The search ran over 15 films with (100) faces, looking for an ionisation energy of 5.15 eV within 0.10 eV. Candidates were calculated one after another with PBEsol in SIESTA. The geometries came from an earlier relaxation with PBE.

From earlier calculations we already had the band gap of each candidate, listed below.

```
candidate        crystal structure                     film  band gap (eV)
TiSiO4(100)                   Cmmm                   12.6 Å          1.278
Ga2O3(100)                    C2/m                    6.1 Å          1.909
CdPb2As2(100)               Cmc2_1                    9.0 Å          0.358
GaInAs2(100)                    C2                   21.1 Å          0.417
In5AsP4(100)                  Imm2                    4.2 Å          1.828
GaAlN2(100)                      –  10 Å, Al at the surface          2.365
Sr2TiSnO6(100)                I4/m                   11.3 Å          2.623
Al6Sb2AsP3(100)                 C2                   12.3 Å          0.839
Li3AgBrCl3(100)               I4mm                    7.8 Å          2.877
MgZn4Te4Se(100)               Imm2                    8.7 Å          1.861
Si2C(100)                     Imm2                    9.7 Å          0.470
Ge4Se5S3(100)                   C2                   10.2 Å          1.258
SiGeO4(100)                   P2_1                    4.4 Å          3.905
SrHfO3(100)                 I4/mcm                   11.6 Å          3.893
GeSn(100)                     Pmm2         11.0 Å, H-capped          0.318
```

We relied on a trend from earlier results for films with (100) faces: a larger band gap mostly came with a higher ionisation energy.

The first candidate was In5AsP4(100), and its ionisation energy came out as 5.28 eV. Since the result was above the target, we moved to a smaller band gap and took Ge4Se5S3(100) (1.258 eV), which gave 5.58 eV. Against the rule, Ge4Se5S3(100) ended up further from the target, a reminder that band gap was not everything. We carried on. To bring the value down, the next pick had a smaller band gap. It was Al6Sb2AsP3(100), whose band gap was 0.839 eV, and the result was 5.10 eV. So this crystal was the one, and the search ended.